Target: a volume per atom of 15.07 Å³ for Ni6SbTe2 (I4mm), with a tolerance of 0.02 Å³. We vary the biaxial strain in the (110) plane and calculate each case with PET-MAD-S 1.6 in UPET. The available runs are at -1, 0, +1 and +2 % only.

Run one, at +2 %: 15.48 Å³. The current value is too high, and stretching a crystal usually gives it more volume. So the next run uses 0 %. The result is 15.18 Å³. Fit a straight line to the last two results and the target lands at roughly -0.7 %. At -1 %, the nearest setting, we get 15.06 Å³. That is inside the tolerance. No further runs are needed.